Effect of biaxial strain in the (001) plane on the mean nearest-neighbour distance of AlPS4 (P-42c)

The search determines the biaxial strain in the (001) plane at which the mean nearest-neighbour distance of AlPS4 (P-42c) reaches 2.0963 Å to within 0.0004 Å, using PET-MAD-S 1.6+D3(BJ) calculations in UPET. The computed data cover only the settings 0, +0.8, +1.6 and +2.4 %.

At 0 % the result is 2.0911 Å.
The value so far is too low. Since stretching a crystal usually moves its atoms apart, the next run uses +1.6 %, which gives 2.0966 Å.
The target of 2.0963 Å is thus met within the tolerance.